The task is to find the pressure that brings the volume per atom of ZrRu (CsCl type) to 17.110 Å³, within 0.030 Å³. Each run is a calculation with PBE in VASP. Only the settings 0, 2, 4, 6 and 8 GPa are available for the calculations.

Step 1: run at 0 GPa. The value is 17.464 Å³. The value so far is too high. We know that pressure lowers the volume per atom. This tells us which side to search. The next setting is 4 GPa, and it gives 17.104 Å³. The value matches the target within the tolerance. The search is complete after two runs. The exact target of 17.110 Å³ would correspond, by interpolation, to about 3.93 GPa.